The aim was to find, among 13 crystals that contain tungsten, a crystal with a minimum direct gap of 1.597 eV within 0.030 eV. Calculations used HSEsol in VASP 6.6.1, one candidate after another. We took the structures from earlier relaxations with PBE+D3(BJ).

The table lists the mean atomic mass of each candidate, which was already known.

```
candidate,structure,mean atomic mass (u)
WSeS,P6_3mc,98.3
WMoTe2Se2,P-6m2,115.5
WMo3Se5S3,P3m1,80.2
WSeS,P-6m2,98.3
W2Mo2SeS7,Cm,71.9
WMoSe4,Pmma,99.3
WMoSe2S2,P-6m2,83.6
W2SeS3,Pmc2_1,90.5
W2Mo2TeSe7,P3m1,103.3
WMoSe4,Pmmn,99.3
WMoS4,Pmmn,68.0
W2TeSe3,Pmn2_1,122.0
WMo3S8,P-6m2,60.7
```

The choice of candidates followed a trend from earlier results for crystals that contain tungsten. In these, the minimum direct gap mostly falls as the mean atomic mass rises.

The first candidate is WMoSe2S2. Its minimum direct gap is 1.683 eV. The result exceeds the target. WSeS (P6_3mc), with its higher mean atomic mass of 98.3 u, gives 2.241 eV. WSeS (P6_3mc) does not follow the rule of thumb, since its result lies further from the target. The mean atomic mass is not the only factor. To lower the result, we chose W2TeSe3, whose mean atomic mass is higher (122.0 u). This gives 1.337 eV. A straight line through the last two results puts the target at a mean atomic mass of about 115.2 u. Of the remaining candidates, WMoTe2Se2 comes nearest (115.5 u). It gives 0.867 eV. For WMoTe2Se2, the value went the wrong way. The mean atomic mass alone does not decide the result. To raise the result, we chose WMoSe4 (Pmmn), whose mean atomic mass is lower (99.3 u). This gives 1.595 eV. The result is within the tolerance, so the search ends with this crystal after five runs.